For LaYCl6 (P-6), the question is which biaxial strain in the (0001) plane gives a band gap of 5.095 eV, within 0.010 eV. Calculations with HSE03, run in VASP, are used to answer it. The crystal structures were relaxed beforehand with r2SCAN, a different method from the one used for the values here. Calculations are available only at the following settings: 0, +1, +2 and +3 %.

The search starts at 0 %, and the value there is 5.287 eV.

The search began at one boundary of the settings, where the value proved too high. Moving to the only side left, it tries +2 % and finds 5.153 eV.

A straight line through the last two runs reaches the target at about +2.9 %. The nearest available setting is +3 %, which gives 5.090 eV.

The value is within the tolerance, which completes the search after three runs.